For VTl3Se4 (I-43m), we search for the share of Se replaced by S that gives a density of 6.852 g/cm³, within 0.040 g/cm³. Each run uses PBEsol in GPAW. We can run the calculations only at 0, 25, 50, 75 and 100 %.

We start at 0 % and get 7.289 g/cm³.

We begin at the edge of the range and get a value that is too high. This leaves one direction open, so we continue with 25 % and obtain 7.083 g/cm³.

The linear estimate from the last two runs points to about 53 %, so we run the nearest setting, 50 %, and get 6.872 g/cm³.

This meets the target of 6.852 g/cm³ within the tolerance, which ends the search after three runs.